Search for the biaxial strain in the (001) plane that gives BaSnO2 (P4mm) a target density

At which biaxial strain in the (001) plane does BaSnO2 (P4mm) have a density of 6.072 g/cm³? A deviation of up to 0.005 g/cm³ is accepted. The search uses PBE calculations run in GPAW. The set of accessible settings is limited to -2.25, -1.5, -0.75 and 0 %.

The first run is made at -0.75 %. It gives 6.140 g/cm³.

This is above the target. A second point is needed to see the trend. It is taken at -2.25 % and gives 6.072 g/cm³.

The condition is fulfilled. No further runs are needed.